Which of 13 crystals of space group Imma has a mean nearest-neighbour distance of 2.95 Å, within 0.02 Å? To answer this, the mean nearest-neighbour distance is calculated for one candidate at a time with PBEsol in VASP.

Known values of the mean atomic mass for all candidates appear in the table below.

| candidate | mean atomic mass (u) |
|---|---|
| MgHgTe2 | 120.0 |
| LaLuZr2O7 | 55.3 |
| BaZrPb2O7 | 68.6 |
| VMoN | 53.6 |
| ZrCrAgS4 | 54.2 |
| PdPbO2 | 86.4 |
| TiSnS4 | 49.1 |
| Be4SO3 | 14.5 |
| WSe3 | 105.2 |
| Fe2PS5 | 37.9 |
| NbVC2 | 42.0 |
| Sn2C | 83.1 |
| MoSe3 | 83.2 |

For crystals of space group Imma, earlier results indicate that the mean nearest-neighbour distance is mostly larger where the mean atomic mass is higher. This trend guides the choice.

As a starting point, NbVC2 is calculated, giving a mean nearest-neighbour distance of 2.13 Å.

This is too low, so a crystal with a higher mean atomic mass comes next: WSe3, whose mean atomic mass is 105.2 u. It gives 2.47 Å.

Since the result falls short of the target, the next candidate is MgHgTe2, with a higher mean atomic mass of 120.0 u. Its result is 2.96 Å.

With this value inside the tolerance, the search is complete after three runs.